Tuning of ZnSe (zinc blende) toward a target minimum direct gap by means of the biaxial strain in the (001) plane

For ZnSe (zinc blende), the biaxial strain in the (001) plane is sought at which a minimum direct gap of 1.145 eV is obtained, with a tolerance of 0.001 eV. All runs were carried out with PBE in ABINIT. The set of settings for which runs are possible is limited to -2, -1, 0, +1 and +2 %.

The search is started at -1 %, which yields 1.142 eV.
With the value too low and the direction of change not yet known, a second setting, 0 %, is tried. This gives 1.136 eV.
The direction of the last step proved wrong. A calculation at -2 %, on the other side, gives 1.145 eV.
The target value, 1.145 eV, is thus reached within the tolerance, and the search was stopped.